At which pressure does the lattice parameter c of RbLaO2 (R-3m) reach 18.9685 Å? A deviation of 0.0500 Å is allowed. The runs use AM05 in Quantum ESPRESSO 7.5. The settings at which a calculation may be performed are restricted to 0, 2.5, 5 and 7.5 GPa.

Start at 0 GPa. The result is 19.5880 Å.
So far the result was too high. It is known that pressure usually shortens the lattice parameters. That pointed to 2.5 GPa as the next setting. The run gave 19.2361 Å.
A linear estimate from the last two runs points to about 4.4 GPa. The run at 5 GPa is the nearest possible. Its value is 18.9365 Å.
The target is met within the tolerance. That ends the search after three runs.